**ZrSe2 (single layer): setting the maximum zone-centre phonon frequency without LO shift by varying the strain along the line at right angles to a shortest lattice vector under uniaxial stress**

For ZrSe2 (single layer), the strain along the line at right angles to a shortest lattice vector under uniaxial stress is sought at which the maximum zone-centre phonon frequency without LO shift comes to 257 cm⁻¹ (within 1 cm⁻¹). Calculations with PBEsol in VASP were used for this. Calculations can be carried out at 0, +1.5, +3 and +6 % only.

Starting at +6 %, the result is 243 cm⁻¹. +3 % was taken next, giving 250 cm⁻¹. This follows because the first run, made at an extreme setting, was too low, so only settings on one side were left.

The linear estimate based on the last two points is about 0.0 %. Since 0 % is the nearest setting that can be used, it was run next and yields 257 cm⁻¹. This falls within the tolerance, so the search is complete after three runs.